The strain along [100] under uniaxial stress at which the transverse strain of Cd5HgSe6 (Cm) reaches 0.9 %, within 0.1 %, is sought. It is determined by calculations with PBEsol in VASP. No settings other than -2.4, -1.2, +1.2 and +2.4 % are available for runs.

The initial run is carried out at +1.2 % and gives -0.4 %. The current value being too low, the next setting is taken on the side indicated by the fact that a crystal that is stretched in one direction usually shrinks across it. At -2.4 %, 0.9 % is found. The tolerance is met, and no further runs are needed. In all, two runs were made.